Which thickness of a film with (110) faces gives ZnO (zinc blende) a band gap of 1.073 eV, within 0.010 eV? Runs with PBE in VASP 6.6.1 settle it. Only 6.5, 8.2, 9.8 and 11.5 Å are available as settings for the runs.

The run at 8.2 Å comes first and returns 1.227 eV. The result is above the target, and the direction to move is not yet known. A run at 11.5 Å gives 1.074 eV. The result is close enough to 1.073 eV, and the search ends here.